### Search over biaxial strain in the (0001) plane for a target volume per atom in ZnCd2SeS2 (P3m1)

Calculations with PBEsol in VASP were used to determine at which biaxial strain in the (0001) plane the volume per atom of ZnCd2SeS2 (P3m1) comes to 24.27 Å³, within 0.04 Å³. Runs are available at 0, +0.75, +1.5 and +2.25 % and at no other settings, which means the setting in question can only be one of these.

The initial run is made at +1.5 % and gives 24.40 Å³.
It is known that stretching a crystal usually gives it more volume. With the current value too high, this pointed the search toward 0 %, and the run there gave 23.96 Å³.
A straight line through the last two runs reaches the target at about +1.06 %, so the nearest available setting, +0.75 %, is taken next and gives 24.18 Å³.
The settings +0.75 % and +1.5 % sit next to each other and their results enclose 24.27 Å³, but both fall outside the tolerance. Of the two, +0.75 % comes closest, at 24.18 Å³. A straight line drawn between the results meets the target at roughly +1.06 %.